The aim is to find, among 13 crystals that contain gallium, one with a longitudinal speed of sound of 7.137 km/s (tolerance 0.100 km/s). Each candidate is calculated in turn with PBEsol in the unnamed code.

The mean nearest-neighbour distance of each candidate is known from earlier calculations:

| candidate | mean nearest-neighbour distance (Å) |
|---|---|
| ScGa2InO6 (P-3m1) | 1.978 |
| Ga7As3P4 (R3) | 2.375 |
| AlGa2InO6 (P-3m1) | 1.960 |
| Ga4C3 (R-3m) | 2.005 |
| Ga3In2Sb5 (I-4m2) | 2.693 |
| LiGaSnS4 (I-4) | 2.322 |
| Ga2CdO4 (I-4) | 1.895 |
| Ga2In4As3P3 (P3m1) | 2.481 |
| Ga2Ag2TeSe3 (Fmm2) | 2.505 |
| YGaIn2O6 (P-6m2) | 2.078 |
| Al3GaIn2P6 (P31m) | 2.385 |
| Ba2TaGaO6 (Fm-3m) | 2.165 |
| AlGa4Co5 (P4/mmm) | 2.454 |

Earlier results for crystals that contain gallium show that those with a larger mean nearest-neighbour distance mostly have a lower longitudinal speed of sound. That guides the choice here. The first run, for Al3GaIn2P6, gives 6.106 km/s. Too low. Moving to a smaller mean nearest-neighbour distance, I ran Ba2TaGaO6 (mean nearest-neighbour distance 2.165 Å) and got 6.039 km/s. The rule of thumb fails for Ba2TaGaO6: its result is further from the target, so mean nearest-neighbour distance is not all that counts. Since the value is too low, a smaller mean nearest-neighbour distance is needed. AlGa2InO6, with 1.960 Å, gives 7.134 km/s. That is close enough to 7.137 km/s to be within the tolerance, so this crystal is the one sought.